The task is to find, among 9 films that contain magnesium, one with a surface energy of 1.471 J/m², give or take 0.040 J/m². Candidates are calculated one by one with PET-OMat-S+D3(BJ) in UPET 0.3.1. The mean nearest-neighbour distance of every candidate is known from earlier calculations and is listed here.

```
candidate           crystal structure    film  mean nearest-neighbour distance (Å)
MgZnO2(11-20)                     R3m   6.5 Å                                1.917
Mg3Se2S(10-10)                  P-3m1  13.1 Å                                2.535
Mg2SiSnN4(100)                    I-4   4.7 Å                                1.904
MgSb2O6(100)                 P4_2/mnm   9.5 Å                                1.980
MgZn4Se4S(11-20)                  R3m   4.0 Å                                2.370
MgZn2Cd2Te5(11-20)                R3m   8.9 Å                                2.685
MgZn2S3(11-20)                    R3m   3.8 Å                                2.284
Mg2CdO3(110)                   I4/mmm   6.7 Å                                2.125
CaMgSi(010)                      Pnma   6.6 Å                                2.756
```

Earlier results for films that contain magnesium show that those with a larger mean nearest-neighbour distance mostly have a lower surface energy, which helps to guide the choice. We start with MgZn2S3(11-20), which gives 0.583 J/m². That is too low, so the next candidate should have a smaller mean nearest-neighbour distance: MgZnO2(11-20), with 1.917 Å. It gives 1.444 J/m². This crystal is the one the search set out to find.